**Matching a required band gap within a set of crystals that contain phosphorus**

This search targets a band gap of 1.874 eV (within 0.050 eV) among 10 crystals that contain phosphorus. I calculate candidates one by one with HSE06+D3(BJ) in VASP. The structures used here had been relaxed beforehand with PBEsol, a different method.

Each candidate's mean atomic mass is known in advance, as listed in the following table.

| candidate | mean atomic mass (u) |
|---|---|
| GaInSbP (P3m1) | 84 |
| Ca6AsPN2 (Pmn2_1) | 37 |
| In5SbAs2P2 (I-4m2) | 91 |
| Al3Tl3Sb2AsP3 (P31m) | 92 |
| InP (wurtzite) | 73 |
| Al3AsP2 (P3m1) | 36 |
| GaInP2 (P3m1) | 62 |
| Ca12As3PN4 (Pm) | 40 |
| CdGeP2 (I-42d) | 62 |
| Ga2AsP (P-4m2) | 61 |

For crystals that contain phosphorus, earlier results indicate that the band gap is mostly smaller where the mean atomic mass is higher. This guides my choice. A first calculation for InP yields 1.579 eV. The value lies below the target, so I select GaInP2, with a lower mean atomic mass of 62 u. I find 1.505 eV. The value for GaInP2 runs against the expected trend, so I cannot rely on the mean atomic mass alone. With the result below the target, I move to Ca12As3PN4, whose mean atomic mass of 40 u is lower. The calculation gives 1.802 eV. Too low. A crystal with a lower mean atomic mass comes next, namely Ca6AsPN2 at 37 u, which gives 1.923 eV. This crystal matches the target of 1.874 eV within the tolerance, so it is the one I was looking for. The search took four runs.